Screening crystals that contain scandium by elastic constant C33

I am looking for a crystal among 13 crystals that contain scandium whose elastic constant C33 is 320 GPa, within 10 GPa. Each candidate is calculated in turn with PET-OMAD-S in UPET. Earlier calculations provide the formation energy for all candidates, listed here.

```
candidate    structure  formation energy (eV/atom)
YSc2Al2N5          R3m                      -1.633
ScAlGaInSe6         R3                      -0.805
YScInN3           P3m1                      -1.240
Sc2ZnCuSi4       P-4m2                      -0.476
ScAlGa2N4         P3m1                      -1.073
Sc4In3N7          R-3m                      -1.101
Lu2Mg9Sc         P-3m1                       0.009
Sc2AlBN4        P4/mmm                      -0.834
Sc2GaN3          P-3m1                      -1.440
ScAlIn2N4         R-3m                      -0.692
NaSc2HgTe4      P4/mmm                      -0.824
ScNbCS             R3m                      -1.173
NaSc2CuTe4      P4/mmm                      -0.781
```

Among crystals that contain scandium, the formation energy and the elastic constant C33 have mostly moved in opposite directions in earlier results: where the formation energy is higher, the elastic constant C33 is usually lower. The search uses this as a guide.

1. The calculation for YSc2Al2N5, the first candidate, gives 460 GPa.
2. That is too high, so the next candidate should have a higher formation energy: YScInN3, with -1.240 eV/atom. It gives 325 GPa.

That matches the target of 320 GPa, and the search stops after two runs.